Screening of crystals of space group P4/mmm for a prescribed volume per atom

Using GPAW 26.7.0 and PBE, the volume per atom is calculated for candidates from a set of 13 crystals of space group P4/mmm, one at a time, until a value within 1.00 Å³ of 8.80 Å³ is found. Known values of mean atomic mass for all candidates:

```json
[
  {"candidate": "NbWSi4", "mean atomic mass (u)": 64.8},
  {"candidate": "Zn2FePd", "mean atomic mass (u)": 73.3},
  {"candidate": "NaLaTi2O6", "mean atomic mass (u)": 35.4},
  {"candidate": "Cs6BiSb", "mean atomic mass (u)": 141.0},
  {"candidate": "LuAlN2", "mean atomic mass (u)": 57.5},
  {"candidate": "Cs2PdCl4", "mean atomic mass (u)": 73.4},
  {"candidate": "LaLuSn6", "mean atomic mass (u)": 128.3},
  {"candidate": "TiCuRu2", "mean atomic mass (u)": 78.4},
  {"candidate": "Ca2ZnCdS4", "mean atomic mass (u)": 48.3},
  {"candidate": "Li3TlTeSe2", "mean atomic mass (u)": 73.0},
  {"candidate": "TiCrN2", "mean atomic mass (u)": 32.0},
  {"candidate": "HfAl2GeO6", "mean atomic mass (u)": 40.1},
  {"candidate": "LaTiSO2", "mean atomic mass (u)": 50.2}
]
```

Earlier results for crystals of space group P4/mmm show that those with a higher mean atomic mass mostly have a larger volume per atom. This guides the choice of candidates.

Starting with Cs6BiSb, the calculation yields a volume per atom of 52.34 Å³. Since the value exceeds the target, the search moves to a lower mean atomic mass. TiCrN2, at 32.0 u, gives 9.27 Å³. This crystal is the one sought, and the search ends.